Solution: the share of As replaced by P needed for a given band gap of GaAs (zinc blende)

We look for the share of As replaced by P that brings the band gap of GaAs (zinc blende) to 1.57 eV, allowing a deviation of 0.07 eV. Each run uses HSE06@PBE in GPAW. All crystal structures had first been relaxed with PBE, and the calculations start from these. Runs are possible at 0, 25, 50, 75 and 100 % and at no other setting.

We start at 100 %. The result is 2.34 eV.

Next comes 50 %, which gives 1.57 eV. It is chosen because the first run, made at the extreme setting, gave a value that was too high, so only settings on the opposite side are left to try. No more runs are needed, since this result is within the tolerance of the target.